The aim was to find the biaxial strain in the (110) plane for which Ir (fcc) has a volume per atom of 14.264 Å³, to a tolerance of 0.060 Å³. Calculations were carried out with r2SCAN in GPAW 26.7.0. Runs are available at -3, -1.5, 0, +1.5 and +3 % and at no other settings.

The first calculation, at +3 %, gave 14.877 Å³. The next setting, 0 %, was selected on physical grounds: the value so far was too high, and stretching a crystal usually gives it more volume. This run gave 14.232 Å³. With this value inside the tolerance, the search was concluded.